This part records a search among 12 crystals of four elements for a maximum zone-centre phonon frequency without LO shift of 295.73 cm⁻¹, within 20.00 cm⁻¹. Each candidate was calculated on its own with PET-OMat-S in UPET 0.3.1.

For reference, this table shows the volume per atom of each candidate from earlier calculations.

| candidate | structure | volume per atom (Å³) |
|---|---|---|
| Cs2Sn2Br3Cl3 | Pmmm | 38.5 |
| TiAlCoRh | Pmmm | 13.5 |
| HfTiCu2Ge2 | I4mm | 15.5 |
| HfZnCu2S4 | I-4 | 20.1 |
| La2CuPdSi4 | Amm2 | 19.5 |
| Sn4Te2SeS | P4/mmm | 29.8 |
| ZnHg4Te3S2 | R3m | 31.4 |
| CoNiPdPt | Pm | 13.3 |
| NiPt2IrSi4 | Pm | 14.4 |
| SrLi2PbH6 | P4/mmm | 10.9 |
| LaAlGaAu3 | P2/m | 20.3 |
| Ta2GeSnO8 | P-4m2 | 11.4 |

The choice of candidates follows earlier results for crystals of four elements: there, those whose volume per atom is larger mostly have a maximum zone-centre phonon frequency without LO shift that is lower.

First I calculated Cs2Sn2Br3Cl3 and got 221.88 cm⁻¹. Too low. I picked ZnHg4Te3S2 next, with a smaller volume per atom of 31.4 Å³, and obtained 249.85 cm⁻¹. Since the result was too low, the next candidate needed a smaller volume per atom. I chose Sn4Te2SeS, with 29.8 Å³, and got 93.50 cm⁻¹. The result for Sn4Te2SeS moved away from the target, against the rule of thumb, so the volume per atom is not all that counts here. I carried on with the search regardless. Since the result was too low, the next candidate needed a smaller volume per atom. I chose LaAlGaAu3, with 20.3 Å³, and got 290.81 cm⁻¹. The value is close enough to 295.73 cm⁻¹, so this crystal is the one I wanted, found after four runs.